# Selecting crystals that contain bismuth by mean nearest-neighbour distance

The target is a mean nearest-neighbour distance of 3.04 Å, within 0.02 Å, among 12 crystals that contain bismuth. Each candidate is calculated in turn with r2SCAN+D4, using VASP. Below, the candidates appear with their mean atomic mass, which is known in advance.

| candidate | structure | mean atomic mass (u) |
|---|---|---|
| Bi4Te4SeS | P2/m | 145.7 |
| Bi2Te3 | R-3m | 160.2 |
| AlGa3BiAs3 | Amm2 | 83.7 |
| Mg3Bi2S2Cl8 | C2/m | 55.9 |
| BiClO | P4/nmm | 86.8 |
| Cs3BiBr6 | Fm-3m | 108.7 |
| BiCl | C2/m | 122.2 |
| BiSCl | Pnma | 92.2 |
| Bi2S3 | R-3m | 102.8 |
| BiSbTe3 | P2/m | 142.7 |
| Bi2SeO2 | I4/mmm | 105.8 |
| Bi2O3 | Fd-3m | 93.2 |

For crystals that contain bismuth, earlier results show that the mean nearest-neighbour distance is mostly larger where the mean atomic mass is higher. This rule guides which candidate comes next. For Bi2S3, the first candidate, the calculation gives 2.78 Å. With the result too low, BiCl is chosen for its higher mean atomic mass of 122.2 u. It returns 2.83 Å. Since the result falls short of the target, Bi4Te4SeS follows, its mean atomic mass being higher at 145.7 u. The result is 3.03 Å. Here the crystal that was looked for is found, and no further candidates are needed.